The strain along [001] under uniaxial stress at which Bi4Te3Se2S (Pm) attains a given band gap

For Bi4Te3Se2S (Pm), the aim is a band gap of 0.912 eV, within 0.007 eV, by adjusting the strain along [001] under uniaxial stress. Each run is calculated with HSE06@PBE in GPAW. The geometries come from an earlier relaxation with PBE+D3(BJ). No settings other than -3, -2, -1 and 0 % were accessible to the calculations.

The first run, at −3 %, gives 0.774 eV.

The value from the first run, made at an extreme setting, lies below the target. With the search thus confined to one side, −2 % follows and gives 0.817 eV.

Drawn through the last two runs, a straight line meets the target at about +0.2 %. The next run is at 0 %, the nearest setting, and gives 0.913 eV.

With this value inside the tolerance, no further runs are needed.